Using PET-OMAD-S+D3(BJ) in UPET 0.3.1, we calculate the density of Ge2SiN4 (Pm) at several values of the strain along [010] under uniaxial stress until it reaches 4.679 g/cm³, within 0.005 g/cm³. Calculations are available only at -2, -1, 0, +1 and +2 %, so the answer has to be chosen from among these settings.

The search opens with a run at 0 %, which gives 4.704 g/cm³. As the value we have is too high, we use the fact that stretching a crystal usually lowers its density to decide where to go next. This points to +2 %, for which the calculation gives 4.651 g/cm³. On a straight line through the last two points, the target lies at about +0.9 %. The closest setting we can use is +1 %, and there the result is 4.677 g/cm³. The result agrees with 4.679 g/cm³ to within the tolerance, and no further runs are needed.

Taken together, the runs described so far are these, listed in the order in which they were performed:

```
strain (%)	density (g/cm³)
0	4.704
2	4.651
1	4.677
```